Which of the films with (11-20) faces has the target ionisation energy?

Among 9 films with (11-20) faces, we want one whose ionisation energy comes to 5.6 eV, within 0.2 eV. Calculations run one candidate at a time with PBE in SIESTA. Before these calculations, all structures were relaxed with r2SCAN. Earlier calculations give the band gap of each candidate, listed below.

\begin{tabular}{lrrr}
\hline
candidate & crystal structure & film & band gap (eV) \\
\hline
Zn2SeS(11-20) & P3m1 & 3.9 Å & 3.546 \\
Ba2PCl(11-20) & R-3m & 6.9 Å & 0.612 \\
Si3Sn(11-20) & P3m1 & 4.0 Å, H-capped & 2.747 \\
SnPbSe2(11-20) & R-3m & 8.7 Å & 0.985 \\
ScAlO3(11-20) & R3c & 10.1 Å & 3.869 \\
LaY3O6(11-20) & P3m1 & 7.4 Å & 3.211 \\
CsGeCl3(11-20) & R3m & 3.9 Å & 3.486 \\
BaCd2P2(11-20) & P-3m1 & 8.9 Å & 0.905 \\
K2PtC2(11-20) & P-3m1 & 10.4 Å & 0.749 \\
\hline
\end{tabular}

Earlier results for films with (11-20) faces show that those with a larger band gap mostly have a higher ionisation energy, which helps choose where to look next.

Our first calculation is for BaCd2P2(11-20) and gives 3.5 eV. Too low a value calls for a larger band gap. The candidate Si3Sn(11-20), with 2.747 eV, is calculated next and gives 5.4 eV. That fits the target of 5.6 eV, so this crystal is the answer.